**Adjusting biaxial strain in the (001) plane to reach a target density in Sn2SeS3 (Ima2)**

Calculations at the PBE level in GPAW are used here to find at which biaxial strain in the (001) plane the density of Sn2SeS3 (Ima2) equals 4.49 g/cm³, within 0.01 g/cm³. For now, the runs are limited to the settings -1, -0.5, 0, +0.5 and +1 %.

The first run, at +1 %, gives 4.46 g/cm³. At present the value is too low. Physics tells us that stretching a crystal usually lowers its density, so +0.5 % comes next. Its result is 4.49 g/cm³. Here the result falls within the tolerance around the target 4.49 g/cm³, and the search ends.